### Search among crystals of space group Amm2 that contain nitrogen for a given effective electron mass

This search goes through 8 crystals of space group Amm2 that contain nitrogen, one at a time, until one shows an effective electron mass of 0.560 mₑ within 0.005 mₑ. Method: mBJ in VASP. The crystal structures had been relaxed with r2SCAN before these calculations.

Band gap of each candidate, from earlier calculations:

| candidate | band gap (eV) |
|---|---|
| Sc3Al2InN6 | 2.56 |
| Sc6AlGa3N10 | 1.42 |
| SnH5CI3N2 | 1.18 |
| Sc6Al3InN10 | 1.21 |
| Sc2Al3InN6 | 2.45 |
| Sc6AlIn3N10 | 1.27 |
| YSc2Al3N6 | 1.80 |
| YScAlN3 | 1.30 |

Earlier results for crystals of space group Amm2 that contain nitrogen show that those with a larger band gap mostly have a larger effective electron mass. This guides the choice.

1. First candidate: YScAlN3, with an effective electron mass of 0.445 mₑ.
2. To raise the result, the next crystal has a larger band gap: YSc2Al3N6, at 1.80 eV. Its calculation gives 0.525 mₑ.
3. That is below the target, so the next candidate should have a larger band gap: Sc2Al3InN6, whose band gap is 2.45 eV. It gives 0.563 mₑ.

This is the crystal sought, and the search ends.